## Setting the lattice parameter b of YSc5N6 (C2/m) through the share of Sc replaced by Al

The task is to find the share of Sc replaced by Al at which YSc5N6 (C2/m) has a lattice parameter b of 3.14 Å, within 0.01 Å. I use PBE calculations in VASP 6.6.1 for it. I can run the calculations at 0, 20, 60, 80 and 100 % and at no other settings.

I start at 0 % and get 3.24 Å. The first run was made at an extreme of the available settings, and the value obtained was too high. Only the settings on one side therefore remain, and 20 % is taken next. It gives 3.20 Å. The linear estimate from the last two runs puts the target at about 50 %. At 60 %, the closest setting I can use, the value is 3.14 Å. It falls within the tolerance, which ends the search after three runs.